Target: a band gap of 2.37 eV, with a tolerance of 0.10 eV, from a pool of 10 crystals of space group Pm. We calculate candidates one by one with RPBE in Quantum ESPRESSO. Structure relaxation was done first, with PBEsol, and the values here build on those structures.

We already have the mean atomic mass of each candidate, shown below.

\begin{tabular}{lr}
\hline
candidate & mean atomic mass (u) \\
\hline
Cs2S3N2O3 & 43.80 \\
ZrNiPd2Ge4 & 81.66 \\
Rb2S3N2O3 & 34.31 \\
K2S3N2O3 & 25.04 \\
Si3Ge3N8 & 29.59 \\
NiPt3Si4 & 94.53 \\
Mg4Te2SeS & 57.93 \\
Tl2S3N2O3 & 58.10 \\
Mg2Zn2Te2SeS & 68.20 \\
ZrHfTi2O8 & 41.12 \\
\hline
\end{tabular}

In earlier results for crystals of space group Pm, the band gap was mostly smaller where the mean atomic mass was higher. This tells us which candidate to try next. The first candidate is ZrHfTi2O8, and its band gap comes out as 2.94 eV. Too high. We move to a higher mean atomic mass and take Mg4Te2SeS, with 57.93 u, which gives 2.34 eV. That is close enough to 2.37 eV. This crystal is the answer, and the search took two runs.